Among 8 sheets that contain sulfur, we look for one whose electron affinity comes to 5.47 eV, allowing 0.07 eV. The electron affinity is obtained with PBE in GPAW, candidate by candidate. Geometries were taken from an earlier relaxation with rev-vdW-DF2.

The table that follows lists the band gap of each candidate, taken from earlier calculations.

```
candidate	form	band gap (eV)
MnPtS4	single layer	0.6
Sc2Ge2S5	2 layers	1.0
Ge2SeS	single layer	1.3
WS2	2 layers	1.5
GeS	single layer	1.6
GePbS3	single layer	2.2
Ge2Sb2S5	2 layers	0.5
MoS2	2 layers	1.3
```

In the search that follows, one guide is the trend seen earlier for sheets that contain sulfur: where the band gap is larger, the electron affinity is mostly smaller.

A first calculation, for Sc2Ge2S5, yields an electron affinity of 5.05 eV. This is too low, so a crystal with a smaller band gap comes next: MnPtS4, with 0.6 eV. It gives 5.46 eV. That matches the target of 5.47 eV within the tolerance, so this is the crystal that was looked for.